The question is at which share of Hg replaced by Cu the lattice parameter b of Hg4TeSe2S (Amm2) equals 8.67 Å, to within 0.01 Å. It is answered by LDA calculations carried out in VASP 6.6.1. Runs are available only at the following settings: 0, 6.25, 12.5 and 25 %.

At 6.25 %, the calculated value is 8.58 Å.

Result too low. To establish the direction, the next run is at 25 %: 8.47 Å.

Since the last step increased the deviation, the search moves to 0 %, on the other side. It gives 8.67 Å.

The tolerance is met. No further runs are made.